### Tuning the density of GaIn3O6 (R3) by share of In replaced by Bi

Problem: for GaIn3O6 (R3), which share of In replaced by Bi brings the density to 8.9 g/cm³ within 0.1 g/cm³? Each trial is a WC calculation in SIESTA 5.4.2. Only the settings 0, 33.3, 66.7 and 100 % can be used for runs.

Start at 66.7 %: the result is 8.6 g/cm³. The value is below the target, but one point gives no direction. A second run at 100 % gives 8.9 g/cm³. This lies within the tolerance, so the search ends after two runs.